The question is: what strain along [010] under uniaxial stress brings the volume per atom of Al4GaP5 (Imm2) to 20.33 Å³, to within 0.01 Å³? The calculations use r2SCAN in VASP. For this question, the set of allowed settings is fixed: -1, -0.5, 0, +0.5 and +1 %.

We start at 0 %. The result is 20.44 Å³.

At this point the result is too high. It is known that stretching a crystal usually gives it more volume. Applying this, the next setting is -1 %, and the run gives 20.33 Å³.

This meets the target: at -1 %, the result is 20.33 Å³.